Choosing the share of Ge replaced by Si that gives Ge3Sn3N8 (Imm2) a target band gap

Here is a search problem. For Ge3Sn3N8 (Imm2), at which share of Ge replaced by Si does the band gap come to 0.70 eV within 0.05 eV? The runs use PBEsol in VASP 6.6.1. The available settings are limited to 0, 33.3, 66.7 and 100 %.

Our first try is at 66.7 %, and it comes out at 1.13 eV. Since the result is too high and one point says nothing about the trend, we also try 100 %. This gives 1.48 eV. A linear estimate from the last two runs puts the target at roughly 26 %. The nearest setting we can use is 33.3 %, which gives 0.68 eV. That meets the target: at 33.3 %, the value is 0.68 eV, which is close enough to 0.70 eV. The search took three runs.